The question was which of these 12 crystals of two elements has a density of 4.9 g/cm³, give or take 0.2 g/cm³. I ran the candidates one by one with PBE in GPAW.

For guidance I used the mean atomic mass, which is known for all of them:

```json
[
  {"candidate": "FeCu", "structure": "I4_1/amd", "mean atomic mass (u)": 60},
  {"candidate": "TiCo2", "structure": "cubic Laves", "mean atomic mass (u)": 55},
  {"candidate": "V3As", "structure": "Pm-3n", "mean atomic mass (u)": 57},
  {"candidate": "Hg2Sn", "structure": "antifluorite", "mean atomic mass (u)": 173},
  {"candidate": "NbP2", "structure": "C2/m", "mean atomic mass (u)": 52},
  {"candidate": "Fe2S3", "structure": "R-3c", "mean atomic mass (u)": 42},
  {"candidate": "Ag2Te", "structure": "antifluorite", "mean atomic mass (u)": 114},
  {"candidate": "Bi3Sb", "structure": "Cm", "mean atomic mass (u)": 187},
  {"candidate": "NiS", "structure": "NiAs type", "mean atomic mass (u)": 45},
  {"candidate": "AlAg", "structure": "NiAs type", "mean atomic mass (u)": 67},
  {"candidate": "AgMo3", "structure": "P4/mmm", "mean atomic mass (u)": 99},
  {"candidate": "BaS2", "structure": "C2/c", "mean atomic mass (u)": 67}
]
```

Earlier results for crystals of two elements show that those with a higher mean atomic mass mostly have a higher density. I used that to pick the next candidate.

The first candidate was V3As. Its density came out at 7.1 g/cm³.

The value was too high, so the next candidate needed a lower mean atomic mass. NiS has 45 u. Its result was 5.6 g/cm³.

Too high. Next was Fe2S3, with a lower mean atomic mass of 42 u. The result was 5.0 g/cm³.

That matches 4.9 g/cm³ within the tolerance. This is the one. It took three runs.